### WMoS4 (P-6m2): determination of the biaxial strain in the (0001) plane that yields a specified minimum direct gap

The aim is to find the biaxial strain in the (0001) plane at which the minimum direct gap of WMoS4 (P-6m2) reaches 1.742 eV, within 0.020 eV. This is determined by calculations with LDA in GPAW. Only the settings -2, -1, 0, +1 and +2 % can be used for the runs.

An initial calculation at 0 % resulted in 1.611 eV. A value below the target was obtained, and one run alone gives no direction, so +2 % was tried next, with the result 1.385 eV.

A straight line through the last two runs reaches the target at about -1.2 %. The nearest available setting, -1 %, gave 1.735 eV. The required value of 1.742 eV is reproduced within the tolerance. No further settings were tried.